# Picking one of the crystals of space group Cm by its bulk modulus

We search 9 crystals of space group Cm for one with a bulk modulus of 69.7 GPa, give or take 1.0 GPa, running r2SCAN+rVV10 in the unnamed code for one candidate at a time. For each candidate, the formation energy is already known from earlier calculations. The table collects these values.

| candidate | formation energy (eV/atom) |
|---|---|
| ZnBe3Te2SeS | -0.69 |
| W2Te3S | -0.28 |
| MgSn3O4 | -1.55 |
| W4Te3S5 | -0.62 |
| GeSnPb6Se8 | -0.41 |
| Ge3Sn5Te4 | 0.03 |
| ZnBe3TeSe2S | -0.81 |
| W4Te5S3 | -0.39 |
| Ge7SnTe4 | 0.02 |

For crystals of space group Cm, earlier results link a higher formation energy to a lower bulk modulus in most cases. That guides which candidate comes next.

Starting candidate W4Te5S3. Result: 44.0 GPa.

We need a higher value and turn to ZnBe3TeSe2S, with a lower formation energy of -0.81 eV/atom. It returns 74.8 GPa.

Linear estimate: a formation energy of about -0.74 eV/atom. Nearest remaining candidate: ZnBe3Te2SeS (-0.69 eV/atom). Result: 69.3 GPa.

This crystal fits 69.7 GPa, so the search closes after three runs.